At which thickness of a film with (001) faces does the work function of W2MoSi6 (C2/m) reach 3.972 eV, within 0.003 eV? To answer this I ran calculations with r2SCAN in the unnamed plane-wave code. As it stands, we can compute results at 4.5, 8.9, 13.4 and 17.9 Å and at no other settings.

I began at 4.5 Å, which gave 4.731 eV.
With the extreme setting of the first run giving too high a result, every remaining candidate lay on a single side of it. Of these, 13.4 Å was tried next, and the calculation returned 3.982 eV.
That moved in the right direction but fell short, so the next run was further on, at 17.9 Å, giving 3.974 eV.
With this result the target is met within the tolerance, after three runs.